At what biaxial strain in the (111) plane does the in-plane stress of AlNi (CsCl type) reach 3.10 GPa, within 0.60 GPa? Calculations with rSCAN in VASP 6.6.1 answer this question. The available runs are limited to -1.5, -0.75, +0.75 and +1.5 %.

The first run, at -1.5 %, gives -6.39 GPa. At this stage the value is too low. Because more stretching needs more tensile stress, the search moves to -0.75 %. The result is -3.34 GPa. A linear estimate from the last two runs puts the target near +0.83 %. We run at +0.75 %, the closest available setting, and obtain 3.16 GPa. With this result the target is met within the tolerance. In total the search took three runs.